# How strain along [11-20] under uniaxial stress controls the volume per atom of GaIn5Te2Se4 (P3m1)

Goal of this search: a volume per atom of 30.42 Å³ for GaIn5Te2Se4 (P3m1), with a tolerance of 0.01 Å³. The setting varied is strain along [11-20] under uniaxial stress. Calculations use PET-OMat-S+D3(BJ) in UPET 0.3.1. For this search, the available settings are 0, +0.5, +1 and +1.5 %. Values in between cannot be calculated.

At 0 %, the first run gives 30.30 Å³. We know that stretching a crystal usually gives it more volume. The current value is too low. This points to +1 % as the next setting. The result is 30.42 Å³. Close enough. The target of 30.42 Å³ is reached, and the search ends after two runs.